Target maximum zone-centre phonon frequency without LO shift search across crystals that contain lithium

Task: among 12 crystals that contain lithium, locate one whose maximum zone-centre phonon frequency without LO shift lies within 3 cm⁻¹ of 670 cm⁻¹. Each candidate gets its own rev-vdW-DF2 calculation in CP2K. The mean nearest-neighbour distances of the candidates come from earlier calculations and are listed below.

| candidate | mean nearest-neighbour distance (Å) |
|---|---|
| LiGaTe2 (R3m) | 2.63 |
| BaLiAs (P-6m2) | 2.90 |
| BaLiBi (P-6m2) | 3.14 |
| RbLiSe (P4/nmm) | 2.94 |
| LiGaS2 (I-42d) | 2.34 |
| Li3Y (Fm-3m) | 3.12 |
| Li3N (ReO3 type) | 1.94 |
| LiAlTe2 (R3m) | 2.61 |
| LiCdBi (P4/nmm) | 3.01 |
| LiInTe2 (P-4m2) | 2.76 |
| LiGaSeS (I2_12_12_1) | 2.38 |
| KLiTe (P6_3/mmc) | 3.03 |

Within crystals that contain lithium, earlier results show that a larger mean nearest-neighbour distance mostly means a lower maximum zone-centre phonon frequency without LO shift. The search relies on this rule for these crystals only. We start with BaLiAs and get 352 cm⁻¹. Since the value is too low, we try Li3N, which has a smaller mean nearest-neighbour distance (1.94 Å). Result: 670 cm⁻¹. This crystal fits 670 cm⁻¹, so the search closes after two runs.